### Search among crystals of space group P3m1 that contain tellurium by density

Which of 11 crystals of space group P3m1 that contain tellurium has a density of 6.3 g/cm³, within 0.1 g/cm³, is determined by calculating the density for one candidate at a time with PBEsol in VASP.

The table below lists the known mean atomic mass of each candidate.

```
candidate     mean atomic mass (u)
Cd3HgTe4                       131
MnCdTe2                        106
Hg6TeSe3S2                     136
ZnCd3Te2Se2                    102
Cd4TeSeS2                       90
Zn2Cd2TeS3                      72
Mg4Hg2TeSe5                     85
Zn6Te3Se2S                      80
Zn2TeS                          73
BeCdTeSe                        82
Zn2Pb2Te2SeS                   114
```

Earlier results for crystals of space group P3m1 that contain tellurium show that those with a higher mean atomic mass mostly have a higher density. For crystals of space group P3m1 that contain tellurium, this is used to guide the choice.

1. For BeCdTeSe, the first candidate, a density of 5.5 g/cm³ is obtained.
2. As the last value lies below the target, ZnCd3Te2Se2, with a higher mean atomic mass of 102 u, follows. It yields 5.7 g/cm³.
3. With the result too low, Zn2Pb2Te2SeS is calculated next, as its mean atomic mass of 114 u is higher. The value obtained is 5.9 g/cm³.
4. A higher mean atomic mass is sought because the last value is too low. The candidate Cd3HgTe4 (131 u) is taken and gives 6.3 g/cm³.

This is the crystal that was looked for. The search is concluded after four runs.